**Target gap between filled and empty levels: a search among bromine-doped crystals that contain chlorine**

The aim is to find, among 8 bromine-doped crystals that contain chlorine, one with a gap between filled and empty levels of 4.9 eV within 0.1 eV. Candidates are calculated one by one using PBEsol in Quantum ESPRESSO.

Earlier calculations give the following values of distance to the site's neighbours for the candidates.

| candidate | crystal structure | defect | mean distance to neighbours (Å) |
|---|---|---|---|
| MgZn3Cl8 | P1 | Br-doped, cell of 24 atoms | 2.3981 |
| TlCl | Cmcm | Br-doped, cell of 24 atoms | 3.2016 |
| RbK2Cl3 | I4/mmm | Br-doped, cell of 30 atoms | 3.2551 |
| Cs2TiCl6 | Fm-3m | Br-doped, cell of 36 atoms | 2.5196 |
| ZrNCl | – | Br-doped, sheet, cell of 24 atoms | 2.7413 |
| SrCl2 | Pnnm | Br-doped, cell of 24 atoms | 3.0011 |
| CdCl2 | – | Br-doped, sheet, cell of 36 atoms | 2.7500 |
| NaCl | rock salt | Br-doped, cell of 54 atoms | 2.8824 |

The choice of candidate is guided by earlier results for bromine-doped crystals that contain chlorine: in these, the distance to the site's neighbours and gap between filled and empty levels mostly rise together, so a larger distance to the site's neighbours points to a larger gap between filled and empty levels.

First, Br-doped ZrNCl is calculated, giving 1.8 eV. Since the value is too low, Br-doped RbK2Cl3 is tried next because of its larger distance to the site's neighbours of 3.2551 Å. Its result is 4.9 eV. This crystal meets the target of 4.9 eV, which concludes the search after two runs.